## Searching crystals that contain antimony for a given band gap

The question is which of 10 crystals that contain antimony has a band gap of 1.4 eV, within 0.1 eV. I calculated the band gap with G0W0@PBEsol in VASP 6.6.1, one candidate at a time. The atomic positions and cells were relaxed with PBE first, and the calculations here were run on those structures. These are the candidates, along with their mean atomic mass, which is already known:

| candidate | mean atomic mass (u) |
|---|---|
| B2SbAs (P3m1) | 54.6 |
| Na4Au2SbAs (Amm2) | 85.3 |
| Zr2Co2BiSb (R3m) | 105.2 |
| K2NbSbO6 (Fm-3m) | 38.9 |
| Na3SbS4 (I-43m) | 39.9 |
| Na3SbSe2S2 (Fmm2) | 51.6 |
| Na3Li3Sb2 (P3m1) | 41.7 |
| Al3InSb4 (Pmm2) | 85.4 |
| Zr2Co2SbAs (R3m) | 82.8 |
| GaAlSb2 (R3m) | 85.1 |

Among crystals that contain antimony, the earlier data show mean atomic mass and band gap mostly moving in opposite directions: a higher mean atomic mass usually means a smaller band gap. The choice of candidates follows that. The first candidate is Al3InSb4, and its band gap comes out at 1.2 eV. Too low means going to a lower mean atomic mass. For Zr2Co2SbAs (mean atomic mass 82.8 u) the result is 1.3 eV. This crystal fits 1.4 eV, which means the search is over after two runs.